In this part I wanted to find out at which biaxial strain in the (010) plane the effective hole mass of SnSiO4 (P2) reaches 5.159 mₑ, within 0.030 mₑ. To answer this I ran calculations with PBEsol in the unnamed plane-wave code. I could only run the calculations at 0, +0.8, +1.6 and +2.4 %.

I began with a run at +1.6 %, which gave 4.918 mₑ. Since the result was too low and a single run did not show the direction, I ran a second calculation at 0 %, which gave 5.327 mₑ. I drew a straight line through my last two results, which crosses the target near +0.66 %. The nearest setting available was +0.8 %, giving 5.151 mₑ. Because this result is within the tolerance of the target, I did not need any further runs.